A target volume per atom among crystals of space group R3m

This section looks for a crystal among 15 crystals of space group R3m whose volume per atom is 34.425 Å³, within 0.800 Å³. Candidates are calculated one after another with optB88-vdW in CP2K 2026.2.

The following table lists the known mean atomic mass of each candidate.

| candidate | mean atomic mass (u) |
|---|---|
| Zn2Si2C3 | 31.9 |
| GaInSeS | 73.9 |
| HfVCN | 63.9 |
| Ga3Pt2Sn | 119.7 |
| Ti2NbMoC4 | 41.6 |
| InSe | 96.9 |
| Ga2B3As5 | 54.6 |
| Mg2Cd2TeS3 | 62.2 |
| GeBiSbTe4 | 130.5 |
| GePb6C7 | 100.0 |
| CaSiTe3 | 90.2 |
| YAgI2F2 | 81.4 |
| Al3In2As3N2 | 56.3 |
| Al3Ga2As5 | 59.5 |
| Si6GeSnC6 | 30.9 |

Among crystals of space group R3m, a higher mean atomic mass has mostly gone with a larger volume per atom in earlier results, and the search uses this as a guide. First in line is Mg2Cd2TeS3, with a volume per atom of 27.149 Å³. With the result too low, CaSiTe3 follows, having a higher mean atomic mass of 90.2 u. It gives 30.488 Å³. Following a straight line through the previous two results, a mean atomic mass of about 123.2 u should hit the target. The candidate nearest to that is Ga3Pt2Sn (119.7 u), giving 20.059 Å³. Contrary to the rule of thumb, Ga3Pt2Sn took the value further from the target. Clearly mean atomic mass does not decide everything, and the search continues. Since the value is below the target, a candidate with a higher mean atomic mass is chosen: GeBiSbTe4, at 130.5 u. Its result is 34.009 Å³. Here the search is complete. This is the crystal that matches 34.425 Å³.